Among 11 crystals of space group P3m1, we look for one whose band gap equals 1.9 eV within 0.1 eV. Quantum ESPRESSO 7.5 calculates the band gap at the revPBE level for one candidate at a time. The structures are relaxed with PBE first and then used as they are.

The table below lists the known mean atomic mass of each candidate.

```
candidate,mean atomic mass (u)
Cd4TeSe3,101.8
Zn2TeSe,84.3
SiGe,50.4
Mg4Te3Se,69.9
MgZn2S3,41.9
MgZnO2,30.4
GaInN2,53.1
GaInSb2,107.0
In6Sb2As3P,99.0
LuY2Ni3Sb3,99.3
MgZn2Se3,65.3
```

Earlier results for crystals of space group P3m1 show that a higher mean atomic mass mostly goes with a smaller band gap. This guides the choice of the next candidate. The first candidate is SiGe, with a band gap of 0.5 eV. Below target. Next comes MgZnO2, with a lower mean atomic mass (30.4 u), and the result is 1.9 eV. This crystal fits the target of 1.9 eV, and the search stops here.